Share of Zr replaced by Hf needed for a given formation energy in ZrMn2 (P6_3/mmc)

At which share of Zr replaced by Hf does ZrMn2 (P6_3/mmc) reach a formation energy of −0.2294 eV/atom, within 0.0030 eV/atom? Runs with PBEsol in the unnamed plane-wave code answer this. Runs are possible only at 0, 25, 75 and 100 %.

The first calculation, at 75 %, returns −0.2808 eV/atom. The value is below target. To find the direction, a second run at 100 % gives −0.2987 eV/atom. Straight-line estimate: 3 %. Next run at 0 %, the nearest available, returns −0.2306 eV/atom. This result is close enough to −0.2294 eV/atom, and the search ends.